At what thickness of a film with (11-20) faces does Li2HCl (R-3m) reach a minimum direct gap of 3.666 eV, within 0.020 eV? Calculations with PBEsol in FLEUR MaX-R8.1 can answer that, as follows. The atomic positions and cell shapes were taken from a prior r2SCAN relaxation. Runs can be set up at 5, 8.3, 11.6 and 15 Å, but not at any setting other than these.

The first calculation is at 11.6 Å and yields 3.595 eV.

The result falls short of the target, but one point gives no direction. A run at 15 Å gives 3.652 eV.

This result is close enough to 3.666 eV, and the search ends after two runs.